Among 9 crystals of four elements, a crystal is sought with a maximum zone-centre phonon frequency without LO shift of 611.9 cm⁻¹, within a tolerance of 20.0 cm⁻¹. The maximum zone-centre phonon frequency without LO shift of each candidate is calculated in turn with PET-OMat-S, using UPET.

Previous calculations supply the following values of the bulk modulus for the candidates.

| candidate | bulk modulus (GPa) |
|---|---|
| Fe5NiGeSn (Amm2) | 117.92 |
| NiCuAu2Sn2 (Immm) | 95.59 |
| Y3Sc2AlN6 (P3m1) | 172.81 |
| Ti3MoCN (Imm2) | 172.43 |
| Sr2FeTeO6 (Fm-3m) | 119.36 |
| Li2MoGeO6 (R-3) | 149.42 |
| MgZn4Te2Se3 (R3m) | 46.88 |
| Cd3PbSe2S2 (Pm) | 42.42 |
| Zn3BeSeS3 (P3m1) | 68.07 |

Previous results for crystals of four elements indicate that the maximum zone-centre phonon frequency without LO shift is mostly higher where the bulk modulus is higher. This relation informs the selection.

The search begins with MgZn4Te2Se3, whose maximum zone-centre phonon frequency without LO shift is calculated to be 273.7 cm⁻¹.

This result is too low, so a crystal with a higher bulk modulus is taken next: Fe5NiGeSn, with a bulk modulus of 117.92 GPa. It gives 285.4 cm⁻¹.

To raise the result, the search moves to a higher bulk modulus, selecting Y3Sc2AlN6 (172.81 GPa). The value obtained is 611.6 cm⁻¹.

Accordingly, this is the crystal that was looked for, and no further candidates need be examined.